### Crystals of three elements: which one has the wanted minimum direct gap

The target is a minimum direct gap of 2.87 eV, with a tolerance of 0.20 eV. There are 10 crystals of three elements to choose from. Each minimum direct gap comes from a B3LYP calculation in VASP. Before these calculations, all structures had been relaxed with PBE. For every candidate, the mean atomic mass is already available. The list follows.

| candidate | structure | mean atomic mass (u) |
|---|---|---|
| Mg4Te3Se | Cm | 69.87 |
| HfSiO4 | F-43m | 45.10 |
| ZnCdO2 | Pmc2_1 | 52.45 |
| MgZnCl4 | Cmmm | 38.58 |
| InAgBr2 | P-3m1 | 95.62 |
| ScAlO3 | R3c | 23.99 |
| SnTe2O6 | Pa-3 | 52.21 |
| HfGeO3 | cubic perovskite | 59.82 |
| Ge2N2O | Cmc2_1 | 37.85 |
| MgZnF4 | Cmmm | 27.61 |

Earlier results for crystals of three elements show a trend. Those with a higher mean atomic mass mostly have a smaller minimum direct gap. This trend guides the choice of candidates.

First, Mg4Te3Se is calculated. It gives 3.28 eV. The value is too high. The next crystal, InAgBr2, has a higher mean atomic mass of 95.62 u. The result is 2.99 eV. The search is complete after two runs. This crystal meets the target.